## How we set the strain normal to the plane of MgZnF4 (Cmmm) by changing the biaxial strain in the (001) plane

We used GPAW 26.7.0 with PBE to work out which biaxial strain in the (001) plane gave MgZnF4 (Cmmm) a strain normal to the plane of -1.544 %, allowing 0.200 % either way. Only the settings -2, -1, +1 and +2 % are admissible for the calculations.

Our first try was at +1 %, which came out at -0.755 %.

At this point the value was too high. We knew that a crystal that is stretched in a plane usually gets thinner across it, so we moved to +2 %, which gave -1.446 %. That fell inside the tolerance, and we were done after two runs.